# GeSnSe2 (single layer): finding the share of Ge replaced by Pb for a given mean nearest-neighbour distance

Task: determine the share of Ge replaced by Pb for which the mean nearest-neighbour distance of GeSnSe2 (single layer) equals 2.70 Å to within 0.01 Å, using PBE calculations in GPAW 26.7.0. The available settings are 0, 25, 50, 75 and 100 %. Runs cannot be performed anywhere else.

At 100 % the result is 2.77 Å. The first run, at the outermost setting, gave a value that is too high. With that, the search can only move in one direction. Next comes 50 %, with a result of 2.70 Å. The target of 2.70 Å is met at 50 % (2.70 Å), after two runs.